The aim was to find the share of O replaced by S at which the volume per atom of BaTiO3 (cubic perovskite) reached 20.355 Å³ within 0.300 Å³. This was determined from MACE-MPA-0 calculations in MACE 0.3.16. The grid of settings comprised 0, 33.3, 66.7, 83.3 and 100 % only.

The search began at 83.3 %, where the value was 21.016 Å³. Since the value was above the target and one run gave no indication of direction, a second calculation was performed at 33.3 %, yielding 16.407 Å³.

The runs at 33.3 % and 83.3 % lay on either side of the target. The next calculation, at 66.7 %, gave 19.597 Å³. No available setting reproduced the target of 20.355 Å³ within the tolerance. It lay between the results for the neighbouring settings 66.7 % and 83.3 %. The better of these was 83.3 %, with 21.016 Å³, and a straight line through both results crossed the target at approximately 76 %.

For reference, the runs were collected in the table below, arranged in the sequence in which they were made.

| share replaced (%) | volume per atom (Å³) |
|---|---|
| 83.3 | 21.016 |
| 33.3 | 16.407 |
| 66.7 | 19.597 |